The question was at which biaxial strain in the (001) plane the minimum direct gap of AlN (rock salt) reached 5.921 eV, within 0.010 eV. We answered it with PBEsol calculations in Elk. A prior relaxation with r2SCAN supplied the crystal structures. The answer had to come from runs at -3.6, -2.4, -1.2 and 0 %. Those were the only settings allowed.

At 0 %, the first run gave 5.729 eV. The first run had used the setting at one end of the range. Its result was too low. Only settings on one side were left. The next was −1.2 %. It gave 5.831 eV. Fitting a straight line to the last two points gave about −2.3 %. At −2.4 %, the nearest available setting, the value was 5.916 eV. That met the tolerance. The search was over after three runs.

For reference, every run is listed below in the order it was made.

```
strain (%)  minimum direct gap (eV)
0                             5.729
−1.2                          5.831
−2.4                          5.916
```